## Which pressure gives AlGaIn2N4 (P3m1) the density I wanted

I wanted to find the pressure at which AlGaIn2N4 (P3m1) has a density of 6.180 g/cm³, give or take 0.020 g/cm³, and used SevenNet-0+D3(BJ) in SevenNet to get there. My runs are limited to 0, 3, 6, 9 and 12 GPa, with nothing in between.

At 0 GPa the first calculation gives 5.964 g/cm³. At this point the value is too low. Since pressure raises the density, I moved to 3 GPa, which gave 6.069 g/cm³. Linearly, the last two runs point to about 6.2 GPa. I used 6 GPa, the nearest available setting, which comes out at 6.169 g/cm³. Since this is within the tolerance, I ended the search here.

The table below lists all of these runs in the order I ran them.

```
pressure (GPa)	density (g/cm³)
0	5.964
3	6.069
6	6.169
```